Search for the strain along [100] under uniaxial stress that gives In2PBr (Pmn2_1) the wanted minimum direct gap

Calculations with r2SCAN+rVV10 (VASP) were used to establish which strain along [100] under uniaxial stress brings the minimum direct gap of In2PBr (Pmn2_1) to 1.094 eV, with a tolerance of 0.020 eV. All crystal structures were relaxed beforehand with PBE+D3(BJ). At -1.5, 0, +1.5 and +3 %, and at no other setting, runs could be performed.

The first run, at 0 %, gives 1.214 eV. To see which way to move from a value that is too high, the setting is changed to +1.5 %, where the result is 1.088 eV. That is close enough to 1.094 eV, and the search concludes after two runs.